Screening crystals of space group P-3m1 for a given minimum direct gap

Among 10 crystals of space group P-3m1, one is sought whose minimum direct gap equals 1.35 eV within 0.07 eV. Each candidate is calculated in turn with optB86b-vdW in VASP. The table below lists the volume per atom of each candidate, taken from earlier calculations.

```
candidate,volume per atom (Å³)
Mo2TeSe3,21.63
WMoTe4,25.35
Sc2AlN3,10.36
WSeS,19.31
Ge2Sb2Te5,30.12
Sc2InN3,11.82
Li2AlRhO4,10.83
Li2InRhO4,12.70
Sb2Te3,33.40
SiC2,9.21
```

Earlier results for crystals of space group P-3m1 indicate that the volume per atom and the minimum direct gap mostly move in opposite directions. Candidates with a larger volume per atom are therefore expected to have a smaller minimum direct gap. For the first candidate, Li2InRhO4, the calculated minimum direct gap is 0.43 eV. This is too low, so the next candidate should have a smaller volume per atom: SiC2, with 9.21 Å³. It gives 2.23 eV. A straight line through the last two results places the target at a volume per atom of about 10.92 Å³. Of the remaining candidates, Li2AlRhO4 comes nearest, with 10.83 Å³, and it gives 1.33 eV. That result is within the tolerance, so this is the crystal that was sought.